Target: an effective hole mass of 1.278 mₑ (within 0.005 mₑ) for GeO2 (rutile). The biaxial strain in the (001) plane is varied and each setting is calculated with PBEsol in Quantum ESPRESSO 7.5. The answer is limited to the computed settings, which are -1.2, 0, +1.2 and +2.4 %.

The search begins at +2.4 % with a result of 1.351 mₑ.

Because the first run, at the end of the range, gave too high a value, all remaining candidates lie on one side. The next is 0 %, with a result of 1.275 mₑ.

This value is close enough to 1.278 mₑ, so no further runs are needed. Total: two runs.